### Strain along a shortest lattice vector under uniaxial stress and the mean nearest-neighbour distance of MoTe2 (single layer)

The aim was to find the strain along a shortest lattice vector under uniaxial stress that brings the mean nearest-neighbour distance of MoTe2 (single layer) to 2.698 Å, within 0.001 Å. I calculated it with LDA in GPAW. My runs can be set up at 0, +1.5, +3 and +6 % and nowhere else.

At 0 %, the first run gives 2.691 Å. So far the value is too low. Since stretching a crystal usually moves its atoms apart, I moved to +3 %, which gives 2.698 Å. That result lies close enough to the target of 2.698 Å, and the search stops after two runs.